Identification of a crystal with a given volume per atom among crystals of space group R3m

The aim was to identify, among 13 crystals of space group R3m, a crystal whose volume per atom equals 13.122 Å³ to within 0.600 Å³. Calculations at the PBEsol level were run with GPAW 26.7.0 for one candidate at a time.

The following table lists the candidates together with their known mean atomic mass.

| candidate | mean atomic mass (u) |
|---|---|
| VAlC2 | 25.49 |
| SiPb2C | 113.62 |
| ZrGe2SnO6 | 45.12 |
| SiSnC2 | 42.70 |
| KInPI | 77.95 |
| V2Mn3Ga2Co | 58.13 |
| AlBPN | 20.69 |
| MgInAsSe | 73.25 |
| ZrTaCN | 74.55 |
| VGe2B | 51.75 |
| TaGe2B | 84.25 |
| Si3Sn | 50.74 |
| Re4As6S3 | 99.27 |

For crystals of space group R3m, it was found earlier that the volume per atom is mostly larger where the mean atomic mass is higher. This trend is used in selecting candidates.

The first candidate was SiPb2C, for which a volume per atom of 23.808 Å³ was obtained. The value exceeds the target. Accordingly, MgInAsSe, whose mean atomic mass is lower at 73.25 u, was calculated next and yielded 27.350 Å³. For MgInAsSe, the deviation from the target increased, in contradiction to the rule of thumb. Factors other than the mean atomic mass must contribute, and further candidates were considered. Since the last result was too high, a candidate with a lower mean atomic mass was taken. For AlBPN (20.69 u), 11.481 Å³ was obtained. A linear estimate from the last two results placed the target at a mean atomic mass of about 26.13 u. The nearest candidate left was VAlC2 (25.49 u), which gave 11.697 Å³. A result below the target was obtained, so SiSnC2 was selected, having a higher mean atomic mass of 42.70 u. The calculation gave 13.048 Å³. This crystal is therefore the one that was sought, and the search is ended.